Calculations with PET-OMat-S in UPET are made for one candidate after another, to find which of 9 crystals of space group I4/mcm has a volume per atom of 12.7 Å³ within 0.1 Å³.

Each candidate's mean atomic mass is known beforehand and given in the table.

```
candidate  mean atomic mass (u)
TlSe                      141.7
Ta2B                      124.2
CaMnO3                     28.6
CaTiO3                     27.2
Ti2Ni                      51.5
Mo5SiB2                    66.2
Co2Ag                      75.2
MgZrO3                     32.7
W2B                       126.2
```

The choice is guided by earlier results for crystals of space group I4/mcm: in these, a higher mean atomic mass mostly accompanies a larger volume per atom. For the first candidate, Ti2Ni, the volume per atom is found to be 14.8 Å³. Since the result is too high, MgZrO3 is chosen next for its lower mean atomic mass of 32.7 u. The result is 12.7 Å³. This crystal fulfils the requirement. No further candidates are examined.